Goal of this search: a volume per atom of 28.712 Å³ for AlInSbAs (Pm), with a tolerance of 0.010 Å³. The setting varied is strain along [100] under uniaxial stress. Calculations use PET-MAD-S 1.6 in UPET. Each run must use one of the listed settings. These are 0, +0.75, +1.5 and +2.25 %.

Run one is at +1.5 %. It yields 28.897 Å³. Our value is too high. Because stretching a crystal usually gives it more volume, the search moves toward 0 %. That run gives 28.708 Å³. This is within the tolerance. The search ends. An interpolation between runs suggests exactly 28.712 Å³ at roughly +0.032 %.